Tuning the mean nearest-neighbour distance of Pd3PtSi2Ge2 (Pm) by shear strain between [010] and [001]

At what shear strain between [010] and [001] does the mean nearest-neighbour distance of Pd3PtSi2Ge2 (Pm) come to 2.4405 Å, within 0.0008 Å? Calculations with r2SCAN in VASP will settle this. It is worth stating the constraint explicitly: the only settings available for runs are 0, +2.25, +4.5 and +6.75 %.

Starting at 0 %, we find 2.4501 Å. With the first run at one end of the range and its value too high, there is only one direction left to search. +4.5 % comes next and yields 2.4400 Å. That meets the tolerance, and we can stop after two runs. For exactly 2.4405 Å, interpolation between the runs gives a setting of about +4.28 %.